### Search among crystals that contain silicon for a target minimum direct gap

Among 12 crystals that contain silicon, a crystal with a minimum direct gap of 4.26 eV, within 0.20 eV, is sought. Each minimum direct gap comes from a PBE calculation in GPAW 26.7.0 with local orbitals, done one candidate after another.

For every candidate, the mean atomic mass is known in advance:

```
candidate        mean atomic mass (u)
SnSiO4 (R-3m)                      35
Si5Ge3 (Pm)                        45
SiSn (P3m1)                        73
SiGe (P3m1)                        50
SiSnCO6 (P2)                       28
TiSiO4 (P2)                        23
SiSnC2 (P3m1)                      43
SiGeO4 (F-43m)                     27
SnSiO4 (I4_1/a)                    35
Si5SnC6 (Cm)                       28
Si2CO6 (C2)                        18
SnSiO4 (Cmmm)                      35
```

Among crystals that contain silicon, a higher mean atomic mass has mostly gone with a smaller minimum direct gap in earlier results. The search uses this as a guide.

The search begins with Si2CO6, which gives 6.28 eV. SnSiO4 (R-3m) follows, as its mean atomic mass of 35 u is higher and the last result was too high. The result is 1.50 eV. Since the result is too low, TiSiO4 is chosen for its lower mean atomic mass (23 u). It gives 3.73 eV. Across three runs, the search did not find the wanted crystal. Going by the results and the guiding rule, its mean atomic mass ought to be between 18 u and 23 u. None of the untried candidates is in that range. The closest result came from TiSiO4, at 3.73 eV.